Finding the biaxial strain in the (0001) plane that gives MgZnTe2 (P3m1) a chosen strain normal to the plane

This section determines the biaxial strain in the (0001) plane that brings the strain normal to the plane of MgZnTe2 (P3m1) to -0.9 % within 0.2 %. The calculations use PBE+D3 in VASP. The calculations cover only the settings -2.4, -1.2, +1.2 and +2.4 %.

A first calculation at -2.4 % returns 1.6 %. The value so far is too high. Since a crystal that is stretched in a plane usually gets thinner across it, the next run moves to +1.2 %, which gives -0.8 %. This meets the target -0.9 % within the tolerance and ends the search after two runs.